An effective electron mass of 0.088 mₑ is wanted, within 0.010 mₑ. The candidates are 10 crystals that contain magnesium. Each is calculated in turn, with PBEsol in VASP. The minimum direct gap of each candidate is known from earlier calculations. The values are listed below.

| candidate | structure | minimum direct gap (eV) |
|---|---|---|
| Mg2Ge2N3Cl3 | R3 | 1.84 |
| Mg2SiGeO6 | R3 | 4.80 |
| Mg3GaInO6 | R3m | 2.23 |
| MgHfAl2O6 | Imm2 | 3.93 |
| Mg2ZnO3 | Immm | 3.52 |
| MgGeAs2 | I-42d | 0.68 |
| Mg3ZnSi4P8 | P1 | 1.53 |
| BaMgAg2P2O8 | P-3m1 | 2.94 |
| SrMgZrHfO6 | Pmm2 | 3.21 |
| Mg3Zn2SnO6 | Cm | 1.64 |

The choice is guided by earlier results for crystals that contain magnesium. In these, a larger minimum direct gap mostly went with a larger effective electron mass.

The first choice is BaMgAg2P2O8, with a result of 0.422 mₑ.

Too high a value is found. Next comes Mg3ZnSi4P8, whose minimum direct gap is smaller, at 1.53 eV. The result is 0.319 mₑ.

This is too high. So a crystal with a smaller minimum direct gap is taken next: MgGeAs2, with 0.68 eV. It gives 0.067 mₑ.

The search ends without a match. From the results so far and the search rule, the wanted crystal should have a minimum direct gap between 0.68 eV and 1.53 eV. No untried candidate falls in this range. The closest result was obtained for MgGeAs2, at 0.067 mₑ.